Tuning the volume per atom of ZnAlRe2Mo2 (Cm) by biaxial strain in the (100) plane

For ZnAlRe2Mo2 (Cm), the biaxial strain in the (100) plane giving a volume per atom of 14.715 Å³, within 0.020 Å³, is located through PET-OMAD-S calculations in UPET. The answer must come from runs at 0, +1.2, +2.4 and +3.6 %, since these are the only settings that can be computed.

Starting at 0 % gives 14.507 Å³. Stretching a crystal usually gives it more volume. As the value is too low, +2.4 % is the next setting to try. It gives 14.702 Å³. This is close enough to 14.715 Å³. The search is complete.